Target: a density of 4.4 g/cm³, with a tolerance of 0.3 g/cm³. Candidates: 12 crystals that contain silicon. Each is calculated in turn with PBEsol in GPAW.

The mean atomic mass of each candidate is already known and listed below:

```
candidate   structure  mean atomic mass (u)
Si9Sn             I-4                    37
ScInSi2O7        C2/m                    30
HfMoSi           Pnma                   101
SiGe2Sn3           Cm                    88
ZrTa2SiC4        P3m1                    66
SiO2            I-42d                    20
VSiGe            Fdd2                    51
SiGeC            C2/m                    38
NbW3Si8          Cmmm                    72
SiO2           Pna2_1                    20
TaSiGe2          P3m1                    89
ZrHfNb2Si8       Imm2                    57
```

The choice is guided by earlier results for crystals that contain silicon, where a higher mean atomic mass mostly went along with a higher density.

1. Candidate one: Si9Sn. Result: 2.9 g/cm³.
2. That's too low, so next is a crystal with a higher mean atomic mass: VSiGe, at 51 u. It gives 6.3 g/cm³.
3. The linear estimate from the last two results points to a mean atomic mass near 43 u. The nearest remaining crystal is SiGeC (38 u), which gives 4.4 g/cm³.

The result is close enough to 4.4 g/cm³, so we have found the crystal we were after.